Selecting the pressure for a given mean nearest-neighbour distance in WSi2 (I4/mmm)

The question considered here is which pressure brings the mean nearest-neighbour distance of WSi2 (I4/mmm) to 2.6095 Å, to within 0.0010 Å. It is answered by calculations in MACE with MACE-MPA-0. Runs were possible at 0, 2, 4, 6 and 8 GPa only, and the discussion below is confined to these settings.

At 0 GPa, the initial calculation yields a value of 2.6179 Å. At 2 GPa, the calculation gives 2.6139 Å. This setting was selected because the preceding value was too high and because pressure usually brings the atoms closer together.

A straight line through the last two results reaches the target at about 4.2 GPa. The nearest available setting is 4 GPa, which gives 2.6092 Å. This lies within the tolerance, and the search therefore ends after three runs.